## In4SeSO4 (P-6m2): finding the biaxial strain in the (0001) plane that gives a chosen in-plane stress

This section determines the biaxial strain in the (0001) plane at which In4SeSO4 (P-6m2) attains an in-plane stress of -1.0 GPa, with a tolerance of 0.2 GPa. All runs use LDA in VASP. The settings open to calculation are -1, -0.5, +0.5 and +1 %.

The first run, at -1 %, gives -2.2 GPa. The current value is too low. Since more stretching needs more tensile stress, the setting should move accordingly. The next run uses +0.5 %. Its value is 1.0 GPa. A linear estimate from the last two runs puts the target near -0.44 %. We run at -0.5 %, the closest available setting, and obtain -1.1 GPa. This lies within the tolerance. The search ends here.